We look for a crystal with a work function of 4.470 eV within 0.030 eV among 11 films that contain nickel. Each candidate gets its own r2SCAN calculation in VASP 6.6.1.

We start from the mean nearest-neighbour distance of the candidates, which earlier calculations provide and the following table shows.

| candidate | crystal structure | film | mean nearest-neighbour distance (Å) |
|---|---|---|---|
| Li2InNi(110) | F-43m | 6.5 Å | 2.56 |
| NiIrSi4(11-20) | R-3m | 3.9 Å | 2.29 |
| NiGe(010) | Pnma | 5.1 Å | 2.30 |
| NiPdGe2(010) | Pmc2_1 | 18.0 Å | 2.40 |
| Ni2PtSi4(11-20) | R-3m | 5.5 Å | 2.28 |
| Ni3Ge(111) | Cu3Au type | 6.1 Å | 2.46 |
| CoNiSiGe(010) | Pmc2_1 | 5.8 Å | 2.24 |
| HfNi2Si(001) | Pmma | 6.0 Å | 2.39 |
| Ni3S2(0001) | R32 | 9.3 Å | 2.21 |
| NiPtSi2(100) | Pmn2_1 | 3.5 Å | 2.22 |
| NiPdSi2(100) | P2_1 | 13.5 Å | 2.35 |

For films that contain nickel, earlier results link a larger mean nearest-neighbour distance mostly to a smaller work function. We pick candidates with this in mind.

Ni2PtSi4(11-20) comes first. Its work function is 4.978 eV.

The result exceeds the target. Next comes HfNi2Si(001), whose mean nearest-neighbour distance is larger at 2.39 Å, and it yields 4.210 eV.

A straight line through the last two results places the target at a mean nearest-neighbour distance of about 2.35 Å. Among the remaining candidates, NiPdSi2(100) comes nearest, with 2.35 Å, and gives 4.873 eV.

The search uses three runs in total. Its results and its guiding rule narrow the mean nearest-neighbour distance down to the range between 2.35 Å and 2.39 Å. The list of untried candidates contains nothing in that range, so we end the search with HfNi2Si(001) as the closest case, at 4.210 eV.